A crystal with a chosen longitudinal speed of sound among crystals that contain manganese

To find, among 10 crystals that contain manganese, the one with a longitudinal speed of sound of 3.2 km/s, within 0.1 km/s, I calculated the candidates one by one using SevenNet-l3i5 in SevenNet. For every candidate the mean atomic mass was already available, as the table below shows.

```
candidate	structure	mean atomic mass (u)
MnCdTe2	I-42d	105.6
V2MnFe	P4/mmm	53.2
MnFe2Ni7Pd2	Pmm2	65.9
Ba2MnCdO4	P4/mmm	63.3
Ti2MnIr	P4/mmm	85.7
MnFe6Co	P4/mmm	56.1
MnFe6	C2/m	55.7
Mn6FeNi	Pm-3	55.5
MnFeCo2P2	Pmn2_1	48.4
MnCrS2	P4/mmm	42.8
```

Earlier results for crystals that contain manganese show that those with a higher mean atomic mass mostly have a lower longitudinal speed of sound, and I used this to guide the choice.

1. My first choice was Ba2MnCdO4, and its longitudinal speed of sound turned out to be 4.0 km/s.
2. That is too high, so next I took a crystal with a higher mean atomic mass: Ti2MnIr, whose mean atomic mass is 85.7 u. It gave 4.9 km/s.
3. Contrary to the rule of thumb, Ti2MnIr took the value further from the target, which shows that the mean atomic mass does not decide everything. The search went on nonetheless. Since the result was above the target, I moved to MnCdTe2, with a higher mean atomic mass of 105.6 u, and got 3.3 km/s.

That matches 3.2 km/s, so this crystal is the one the search was after.